### Target Debye temperature in crystals of space group C222: a candidate search

For 12 crystals of space group C222, the aim is to find one with a Debye temperature of 301.3 K (tolerance 8.0 K). The Debye temperature was obtained one candidate at a time, using GFN1-xTB in tblite 0.8.0.

Values of mean nearest-neighbour distance known from earlier calculations are listed below for each candidate:

```json
[
  {"candidate": "AlGa2As3", "mean nearest-neighbour distance (Å)": 2.45},
  {"candidate": "Al5InP6", "mean nearest-neighbour distance (Å)": 2.41},
  {"candidate": "Al6AsP5", "mean nearest-neighbour distance (Å)": 2.40},
  {"candidate": "Al2Ga3InAs6", "mean nearest-neighbour distance (Å)": 2.44},
  {"candidate": "In6P5N", "mean nearest-neighbour distance (Å)": 2.47},
  {"candidate": "Al4Ga2SbAs4P", "mean nearest-neighbour distance (Å)": 2.42},
  {"candidate": "Al4GaInP6", "mean nearest-neighbour distance (Å)": 2.42},
  {"candidate": "Al6P5N", "mean nearest-neighbour distance (Å)": 2.27},
  {"candidate": "In3AsP2", "mean nearest-neighbour distance (Å)": 2.59},
  {"candidate": "Al6SbAsP4", "mean nearest-neighbour distance (Å)": 2.40},
  {"candidate": "In6AsP5", "mean nearest-neighbour distance (Å)": 2.59},
  {"candidate": "Al2Ga4As5P", "mean nearest-neighbour distance (Å)": 2.44}
]
```

The choice was guided by a trend seen in earlier results for crystals of space group C222: a larger mean nearest-neighbour distance mostly comes with a lower Debye temperature.

Starting with Al5InP6, a value of 417.1 K is found. Too high a value is obtained, so the search moves to a larger mean nearest-neighbour distance. In6P5N, at 2.47 Å, gives 264.1 K. A straight line through the last two results puts the target at a mean nearest-neighbour distance of about 2.46 Å. Of the remaining candidates, AlGa2As3 comes nearest (2.45 Å), and it gives 288.8 K. As the result is below the target, Al2Ga3InAs6 was chosen next for its smaller mean nearest-neighbour distance (2.44 Å). This gives 255.3 K. The rule of thumb fails for Al2Ga3InAs6, whose result is further from the target. This shows that mean nearest-neighbour distance is not the whole story, and the search continues. As the result is below the target, Al4Ga2SbAs4P was chosen next for its smaller mean nearest-neighbour distance (2.42 Å). This gives 299.0 K. With the target of 301.3 K matched within tolerance, the search ends at this crystal after five runs.